**Matching a target ionisation energy among films that contain oxygen**

Among 9 films that contain oxygen, which one reaches an ionisation energy of 4.340 eV, within 0.100 eV? Calculations with PBEsol+D3(BJ) in VASP go through them one at a time. For the record, PBEsol was used to relax the crystal structures before these values were calculated.

From previous calculations, the band gap of every candidate is known. The table lists them.

| candidate | crystal structure | film | band gap (eV) |
|---|---|---|---|
| Ga2O3(100) | C2/m | 17.9 Å | 2.2 |
| Bi2TeO2(101) | – | 8 Å, Bi at the surface | 1.0 |
| Ba2SnPbO6(100) | – | 9 Å, O at the surface | 0.5 |
| Cu2O(111) | Pn-3m | 7.3 Å | 0.6 |
| SnO2(0001) | P3_121 | 12.5 Å | 1.5 |
| LaBiTeO2(101) | – | 8 Å, La at the surface | 1.2 |
| Mg3Zn2O5(001) | Immm | 15.0 Å | 1.3 |
| InCu3O2(0001) | R-3m | 13.0 Å | 0.3 |
| SiO2(110) | C222_1 | 4.4 Å | 5.5 |

In earlier results for films that contain oxygen, a higher ionisation energy mostly came with a larger band gap, so the band gap serves as a guide.

The search opens with Cu2O(111), and the result is 4.889 eV. Above target. Next is InCu3O2(0001), chosen for its smaller band gap (0.3 eV), and it gives 4.315 eV. This crystal meets the target, so the search is done.